Here 14 films that contain tin are checked one at a time for an ionisation energy of 8.3 eV, to within 0.1 eV, using PBE in GPAW. The crystal structures were relaxed beforehand with PBEsol.

Earlier calculations give the band gap for each candidate:

<table>
<tr><th>candidate</th><th>crystal structure</th><th>film</th><th>band gap (eV)</th></tr>
<tr><td>SiSn(10-11)</td><td>R-3m</td><td>7.1 Å, H-capped</td><td>0.210</td></tr>
<tr><td>Mg2SnO4(100)</td><td>Pbam</td><td>7.8 Å</td><td>1.796</td></tr>
<tr><td>TiSnS4(110)</td><td>Imma</td><td>12.5 Å</td><td>0.468</td></tr>
<tr><td>ZnSnP2(110)</td><td>I-42d</td><td>6.0 Å</td><td>0.152</td></tr>
<tr><td>Si3SnC4(11-20)</td><td>P3m1</td><td>6.4 Å</td><td>0.833</td></tr>
<tr><td>MgSnO3(11-20)</td><td>R-3</td><td>7.9 Å</td><td>1.316</td></tr>
<tr><td>PbSnS2(10-10)</td><td>R-3m</td><td>8.3 Å</td><td>0.460</td></tr>
<tr><td>HfSnS4(110)</td><td>Imma</td><td>7.7 Å</td><td>0.942</td></tr>
<tr><td>BeSnP2(110)</td><td>I-42d</td><td>3.8 Å</td><td>1.052</td></tr>
<tr><td>SnSiO4(110)</td><td>C222_1</td><td>15.3 Å</td><td>2.617</td></tr>
<tr><td>NaSnSb(10-10)</td><td>P6_3mc</td><td>3.7 Å</td><td>0.574</td></tr>
<tr><td>Cd2SnO4(010)</td><td>Pbam</td><td>14.9 Å</td><td>0.548</td></tr>
<tr><td>SiGeSn(100)</td><td>Imm2</td><td>4.1 Å, H-capped</td><td>1.856</td></tr>
<tr><td>SnPbSe2(11-20)</td><td>R-3m</td><td>8.5 Å</td><td>0.813</td></tr>
</table>

The choice is guided by earlier results for films that contain tin. There, crystals with a larger band gap mostly had a higher ionisation energy.

1. Candidate one is Mg2SnO4(100), which gives 6.5 eV.
2. The last result sits below the target. Next comes SnSiO4(110), with its larger band gap of 2.617 eV, and it gives 8.3 eV.

That matches 8.3 eV within the tolerance, so this is our crystal.